Our search covers 9 films that contain phosphorus. The target is a net spin moment per atom of 0.44 μB with a tolerance of 0.02 μB. Each step is one calculation with PBE in SIESTA 5.4.2. These results rest on structures relaxed with PBEsol, which is another method than the one used here.

We start from values found in earlier calculations. The following table gives the density of states near the Fermi level for each candidate.

```
candidate         crystal structure                     film  DOS within 0.2 eV of the Fermi level (states/eV per atom)
ScMnNi2P2(010)               Pmc2_1                   20.6 Å                                                       0.61
VNiP(110)              half-Heusler                    9.5 Å                                                       1.11
BaMn2P2(101)                      –   11 Å, P at the surface                                                       0.66
Ba3Mn6Sb2P4(101)                  –  11 Å, Sb at the surface                                                       0.69
FeCo2WP2(100)                Pmn2_1                    7.2 Å                                                       1.00
MnFeP2(010)                  Pmn2_1                   15.5 Å                                                       0.71
LaCo2P2(101)                 I4/mmm                   10.6 Å                                                       0.80
Ba3Mn6As2P4(101)                  –  11 Å, As at the surface                                                       0.69
CaMn2P2(11-20)                P-3m1                    5.6 Å                                                       0.61
```

We can make use of earlier results for films that contain phosphorus. In those, the density of states near the Fermi level and the net spin moment per atom mostly move in opposite directions, so a higher density of states near the Fermi level points to a smaller net spin moment per atom.

We start the search with CaMn2P2(11-20) and obtain 0.89 μB. We are above the target, so the next crystal should have a higher density of states near the Fermi level. LaCo2P2(101) fits, with 0.80 states/eV per atom, and gives 0.01 μB. A straight line through the last two results puts the target at a density of states near the Fermi level of about 0.71 states/eV per atom. Of the crystals left, MnFeP2(010) comes nearest, with 0.71 states/eV per atom. It gives 0.43 μB. This crystal meets the target of 0.44 μB. The search took three runs.